I want the biaxial strain in the (10-10) plane at which the density of GaIn2Sb3 (P3m1) reaches 5.636 g/cm³, within 0.020 g/cm³. I calculate it with PBEsol in VASP 6.6.1. The available settings are 0, +1.5, +3 and +4.5 %, and nothing in between.

I start at +1.5 %. It gives 5.533 g/cm³.

So far the result is too low. I know that stretching a crystal usually lowers its density. That points to 0 %, and there I got 5.637 g/cm³.

This result is within the tolerance, so no further runs are needed.